We ask what pressure brings the lattice parameter a of ZnCd2Te3 (I-4m2) to 4.45 Å, allowing a deviation of 0.01 Å. The answer is sought through calculations with PBEsol in VASP 6.6.1. At our disposal are runs at the settings 0, 1, 2, 3 and 4 GPa and at no others, and it is within this set that the answer has to be found.

At 0 GPa, the starting point, the result is 4.49 Å. It is known that pressure usually shortens the lattice parameters. With the current value too high, this fixes the side on which the search must continue, and the run with 1 GPa returned 4.45 Å. The value is within the tolerance, so the search stops at this point.